Among 12 crystals of 5 elements, a crystal with a formation energy of -2.29 eV/atom within 0.09 eV/atom is sought. The candidates are calculated one after another with PBE in GPAW. Earlier calculations provide the volume per atom for each candidate, as summarized below.

<table>
<tr><th>candidate</th><th>structure</th><th>volume per atom (Å³)</th></tr>
<tr><td>Rb2KCr2AgO8</td><td>P-3m1</td><td>17.66</td></tr>
<tr><td>AlGa2InSb2As2</td><td>Cm</td><td>28.26</td></tr>
<tr><td>BaMgCdTeO6</td><td>F-43m</td><td>13.03</td></tr>
<tr><td>ZrSi4Ge4SnC2</td><td>Pmm2</td><td>19.42</td></tr>
<tr><td>NiCuAg2Au4Sn4</td><td>C2/m</td><td>19.79</td></tr>
<tr><td>BaSrTiSnO6</td><td>I-4</td><td>13.40</td></tr>
<tr><td>SrNbCrPbO6</td><td>F-43m</td><td>12.60</td></tr>
<tr><td>BaSrSnPbO6</td><td>I-4</td><td>14.95</td></tr>
<tr><td>In2Cu2Au3SnBi</td><td>P3m1</td><td>22.97</td></tr>
<tr><td>Ti4NbW2MoSi8</td><td>Amm2</td><td>15.00</td></tr>
<tr><td>SnPb4Te3SeS</td><td>Imm2</td><td>32.15</td></tr>
<tr><td>ScZnCdCuS4</td><td>I-4</td><td>22.07</td></tr>
</table>

The choice of candidates was guided by earlier results for crystals of 5 elements, according to which those with a larger volume per atom mostly show a higher formation energy.

For SnPb4Te3SeS, the first crystal calculated, the formation energy comes out as -0.41 eV/atom. To lower the result, a crystal with a smaller volume per atom is selected: NiCuAg2Au4Sn4 (19.79 Å³). Its calculation yields -0.09 eV/atom. The result for NiCuAg2Au4Sn4 moved away from the target, contrary to the rule of thumb, so the volume per atom alone does not decide the outcome. The search is nevertheless continued. To lower the result, a crystal with a smaller volume per atom is selected: SrNbCrPbO6 (12.60 Å³). Its calculation yields -2.31 eV/atom. The target of -2.29 eV/atom is reached within the tolerance, and the search was completed after three runs with this crystal.